The search described here concerns the biaxial strain in the (001) plane at which the density of SiO2 (C222_1) attains 2.017 g/cm³, allowing a deviation of 0.008 g/cm³. It relies on calculations with MACE-MPA-0, run in MACE. For this purpose, computations are limited to the values -2, -1, 0, +1 and +2 %.

The starting point is 0 %, which gives 2.105 g/cm³. The result so far is too high. The relation that stretching a crystal usually lowers its density determines the side on which the search continues, and the calculation at +1 % yields 2.064 g/cm³. A straight line through the last two runs reaches the target at about +2.1 %. The nearest available setting is +2 %, which gives 2.022 g/cm³. This agrees with the target within the tolerance, so no further calculation is required.